This section looks for the strain along [100] under uniaxial stress at which Ba3ZrTi2O9 (Cmmm) has a transverse strain of 0.166 %. A deviation of 0.040 % is allowed. The calculations use PBE in VASP 6.6.1. We were limited to runs at -1.6, -0.8, +0.8 and +1.6 %.

I started at +1.6 %. This gives -0.352 %. So far the result is too low. Since a crystal that is stretched in one direction usually shrinks across it, the next setting should be -0.8 %. The run with -0.8 % gives 0.187 %. This value is close enough to 0.166 %. No further runs are needed. Interpolation between the runs suggests that 0.166 % is reached exactly at about -0.706 %.